## Search over strain along [010] under uniaxial stress for a chosen volume per atom of Al2Ga3InN6 (Cm)

Runs with PBEsol in VASP are used to find the strain along [010] under uniaxial stress at which Al2Ga3InN6 (Cm) reaches a volume per atom of 11.63 Å³. A deviation of up to 0.01 Å³ is accepted. Calculations are available only at -1, 0, +1 and +2 %.

The search starts at 0 %. The result is 11.69 Å³. A result that is too high calls for a change of setting. The change is chosen because stretching a crystal usually gives it more volume. −1 % is taken next. It yields 11.63 Å³. The target of 11.63 Å³ is reached within the tolerance. The search ends after two runs.